## Films that contain antimony screened for a target ionisation energy

Which of 11 films that contain antimony has an ionisation energy of 5.123 eV, to within 0.030 eV? Candidates are calculated one after another with PBEsol in VASP 6.6.1.

The following table lists the band gap of the candidates, taken from previous calculations.

```
candidate           crystal structure                    film  band gap (eV)
Bi3SbTe5Se(010)                    Cm                   6.5 Å           0.71
In2SbAs(11-20)                    R3m                  11.1 Å           0.44
Li3Sb(110)                      Fm-3m                   4.6 Å           0.53
Al2Ga2InSb5(11-20)                R3m                   4.4 Å           1.15
GeSnSb2Te3Se2(010)                 Cm                   5.9 Å           0.74
InSb(001)                        Pa-3                   4.0 Å           1.34
SrSb2O6(10-11)                  P-31m                   3.5 Å           1.91
Al2SbAs(110)                        –  8 Å, Sb at the surface           0.40
AlGaBSb3(11-20)                  P3m1                   4.1 Å           1.21
K2BiSbTe4(010)                   C2/m                  11.2 Å           0.91
AlGa2Sb3(010)                    Imm2                  19.5 Å           0.46
```

Previous results for films that contain antimony suggest that the ionisation energy is mostly higher when the band gap is larger, and the candidates are chosen accordingly.

Li3Sb(110) is taken as the starting candidate, and its ionisation energy is found to be 3.474 eV. Too low. The search turns to SrSb2O6(10-11), whose band gap of 1.91 eV is larger, and finds 6.496 eV. Linear estimation from the two latest results points to a band gap near 1.28 eV. The remaining candidate closest to this is InSb(001) (1.34 eV), for which the result is 5.131 eV. This lies within the tolerance around the target of 5.123 eV, so this crystal is the one sought. The search required three runs.